This memo records a search for the pressure at which RuPbO4 (Cmmm) has a lattice parameter c of 3.260 Å, within 0.001 Å, using MACE-MPA-0 in MACE. The set of permitted settings is 0, 4, 8 and 12 GPa. Runs outside this set are not possible.

Run 1 at 0 GPa: 3.269 Å. Pressure usually shortens the lattice parameters. With the value too high, this points to 4 GPa as the next setting. Result: 3.260 Å. The target of 3.260 Å is met within tolerance, and the search stops here.